Screening crystals that contain gallium for a target band gap

Of 9 crystals that contain gallium, which reaches a band gap of 0.60 eV (tolerance 0.10 eV)? Each candidate is calculated in turn with r2SCAN in the unnamed code.

Known shortest interatomic distance per candidate, taken from previous calculations:

| candidate | structure | shortest distance (Å) |
|---|---|---|
| GaSb | zinc blende | 2.66 |
| GaCuSe2 | chalcopyrite | 2.41 |
| GaAlAs2 | R3m | 2.45 |
| GaN | zinc blende | 1.95 |
| GaN | wurtzite | 1.95 |
| Ga2O3 | C2/m | 1.83 |
| Ga2O3 | corundum | 1.93 |
| InGaZnO4 | R3m | 1.91 |
| GaAs | rock salt | 2.66 |

The choice of candidate relies on earlier results for crystals that contain gallium, in which a larger shortest interatomic distance mostly came with a smaller band gap.

First run on InGaZnO4: 1.77 eV. Since the value is above the target, GaCuSe2 follows, with its larger shortest interatomic distance of 2.41 Å. It gives 0.57 eV. This crystal meets the target within tolerance, found after two runs. End of search.